For MgSiO3 (Cmcm), the strain along [010] under uniaxial stress is sought at which the volume per atom comes to 8.06 Å³ (within 0.01 Å³). Calculations with r2SCAN in the unnamed code were used for this. Apart from -1, 0, +1 and +2 %, no settings are accessible to the runs.

The first run, at 0 %, gives 8.12 Å³. The value so far is too high. Since stretching a crystal usually gives it more volume, the next run uses −1 %, which gives 8.06 Å³. With this, the tolerance is satisfied and the search was stopped.